# Finding a specified minimum optical phonon frequency among crystals of space group R3m

The question is which of 9 crystals of space group R3m has a minimum optical phonon frequency of 150.2 cm⁻¹, within 4.0 cm⁻¹. We calculate the minimum optical phonon frequency for one candidate at a time, with rVV10 in the unnamed plane-wave code.

We begin from values obtained in earlier calculations. The volume per atom of each candidate is shown below.

```
candidate,volume per atom (Å³)
InS,27.2
InSe,30.6
NbTe2,28.0
SnBiSbSe4,28.9
NbSe2,22.8
SnPbTeC,30.8
MoTeS,22.0
SnSb2Te2Se2,31.4
InTe,37.1
```

For crystals of space group R3m, earlier results indicate that the minimum optical phonon frequency is mostly lower when the volume per atom is larger. The next candidate is chosen with this in mind.

We begin with SnSb2Te2Se2. Result: 32.8 cm⁻¹. That is too low, so a crystal with a smaller volume per atom is next: NbSe2, with a volume per atom of 22.8 Å³. It gives 123.2 cm⁻¹. Too low. The next candidate should have a smaller volume per atom, so we take MoTeS, whose volume per atom is 22.0 Å³. Result: 152.7 cm⁻¹. The search is complete: this is the crystal we were after, found after three runs.